Sought: one of 10 crystals of space group I-42d with a formation energy of -0.9234 eV/atom, within 0.0300 eV/atom. Candidates are calculated one at a time with SevenNet-0 in SevenNet.

Known mean atomic mass of the candidates:

```
candidate  mean atomic mass (u)
LiGaS2                    35.20
MgSiAs2                   50.56
B2PN                      16.65
MgGeAs2                   61.69
ZnCuO2                    40.23
MgSnAs2                   73.21
Al2GeSe                   51.39
MnCdS2                    57.87
ZnSiBi2                  127.86
CdSiAs2                   72.58
```

Among crystals of space group I-42d, those with a higher mean atomic mass have mostly had a higher formation energy in earlier results, and the search uses this.

First candidate: LiGaS2. Its formation energy comes out as -1.0275 eV/atom. The result lies below the target, so ZnCuO2 is tried next, as its mean atomic mass is higher (40.23 u). It gives -0.9211 eV/atom. That is close enough to the target, and this crystal is the one looked for.